The target is a volume per atom of 9.538 Å³ for HfSi2GeO8 (Pmmm), with a tolerance of 0.006 Å³. The setting varied is strain along [100] under uniaxial stress. Each run is a PET-OMAD-S calculation in UPET. Calculations can be run at 0, +1.2, +2.4 and +3.6 % and at no other settings.

The search starts at +3.6 %. The result there is 9.620 Å³. So far the result is too high. Since stretching a crystal usually gives it more volume, the search moves to +2.4 %. The value there is 9.580 Å³. The next setting comes from a straight line through the last two runs, which gives about +1.1 %. The nearest available choice is +1.2 %. The run there gives 9.541 Å³. The result meets the target within the tolerance. No further runs are needed.